Which of 14 crystals that contain aluminium has a density of 2.841 g/cm³, within 0.100 g/cm³? The density is calculated for one candidate at a time with PBE in VASP 6.6.1.

Known values of mean atomic mass for all candidates:

```
candidate,structure,mean atomic mass (u)
Al2BN3,R-3m,18
Al2GaSb3,P-4m2,81
AlIn2As3,I-4m2,80
Al3InSb4,Pm,85
AlTlS3,R-3m,66
ScAl4N,P-6m2,28
Al2PO,P-6m2,25
TiAl5,P6/mmm,30
AlGa2As3,P-6m2,65
Mn2AlCu3,P6/mmm,55
Al2O3,P2_1/m,20
Al3H,P-6m2,20
AlIn2B2As,P-4m2,59
Sc3AlP,P-6m2,39
```

Earlier calculations on crystals that contain aluminium show mean atomic masses and densities rising mostly together: a higher mean atomic mass tends to come with a higher density. The search relies on this.

We begin with Mn2AlCu3. Its density comes out as 3.712 g/cm³.

To bring the value down, the next choice has a lower mean atomic mass: TiAl5, with 30 u, giving 2.899 g/cm³.

The result meets the target, so this crystal ends the search.